## Screening crystals that contain boron for a specified effective hole mass

The question considered is which of 11 crystals that contain boron reaches an effective hole mass of 0.7 mₑ, with a tolerance of 0.1 mₑ. The effective hole mass is computed candidate by candidate, with PBEsol in GPAW 26.7.0. The table below lists, for each candidate, the band gap obtained in earlier calculations.

| candidate | structure | band gap (eV) |
|---|---|---|
| TaBO4 | I4_1/amd | 3.5 |
| VBe2BO6 | R3 | 2.9 |
| B2TeS2 | I4_1md | 1.7 |
| NaBBr4 | Cmcm | 4.2 |
| NaBS2 | P2_1/c | 2.0 |
| BSb | zinc blende | 0.7 |
| Al2B3As5 | Cm | 0.4 |
| AlB2As3 | Imm2 | 0.3 |
| AlB2N3 | Cmc2_1 | 4.8 |
| KBe2BO3F2 | R32 | 6.2 |
| B4AsP3 | I-42m | 1.1 |

For crystals that contain boron, earlier results indicate that band gap and effective hole mass mostly rise together. Candidates with a larger band gap are therefore expected to have a larger effective hole mass.

For TaBO4, the first crystal calculated, the effective hole mass is 1.8 mₑ. To bring the result down, a crystal with a smaller band gap is chosen, namely B4AsP3 at 1.1 eV, and it yields 0.3 mₑ. The straight line through the two most recent results reaches the target at a band gap of about 1.7 eV. B2TeS2, whose band gap of 1.7 eV is nearest, yields 0.4 mₑ. On a straight line through the last two points, the target corresponds to a band gap of approximately 3.5 eV. The nearest remaining crystal, VBe2BO6 (2.9 eV), gives 1.8 mₑ. A straight line through the last two results puts the target at a band gap of about 2.0 eV. Of the remaining candidates, NaBS2 comes nearest (2.0 eV) and gives 0.7 mₑ. With this result the target of 0.7 mₑ is met within the tolerance, and this crystal is therefore the answer.